This section searches 11 films that contain selenium for one whose ionisation energy equals 5.508 eV, allowing a deviation of 0.050 eV. Each candidate is calculated separately in VASP with r2SCAN. For each candidate, the mean nearest-neighbour distance has been determined in previous calculations, as summarised in the table below.

| candidate | crystal structure | film | mean nearest-neighbour distance (Å) |
|---|---|---|---|
| Cd2Pb3Se5(010) | C2/m | 12.0 Å | 2.8057 |
| Cd5Te4Se(100) | I-4m2 | 4.5 Å | 2.7146 |
| Ge4SnTe4Se(11-20) | R3m | 4.2 Å | 2.7319 |
| GaCuSe2(110) | I-42d | 3.9 Å | 2.3404 |
| Li2Se(110) | antifluorite | 12.8 Å | 2.5425 |
| Zn3SeS2(11-20) | P3m1 | 7.7 Å | 2.2972 |
| PtSnSe(001) | P2_13 | 9.5 Å | 2.5034 |
| AlCdAsSe(11-20) | R3m | 4.1 Å | 2.4278 |
| ZnHgSe2(11-20) | R3m | 6.2 Å | 2.4647 |
| Cd2TeSe(110) | – | 9 Å, Te at the surface | 2.6570 |
| ThSeO(100) | P4/nmm | 8.0 Å | 2.5324 |

For films that contain selenium, previous results suggest that the mean nearest-neighbour distance and the ionisation energy tend to move in opposite directions: those with a larger mean nearest-neighbour distance mostly have a lower ionisation energy. This serves as a guide in the present search.

As the first candidate, GaCuSe2(110) is calculated, yielding an ionisation energy of 5.782 eV. The result is above the target, which points to a crystal with a larger mean nearest-neighbour distance. For AlCdAsSe(11-20), with a mean nearest-neighbour distance of 2.4278 Å, the value obtained is 5.982 eV. Against the expected tendency, AlCdAsSe(11-20) takes the value further from the target. Evidently, the mean nearest-neighbour distance does not determine the outcome on its own. To lower the result, a candidate with a larger mean nearest-neighbour distance is selected, namely Li2Se(110) (2.5425 Å). It yields 5.498 eV. This crystal is therefore the one that was sought, and the search ends after three runs.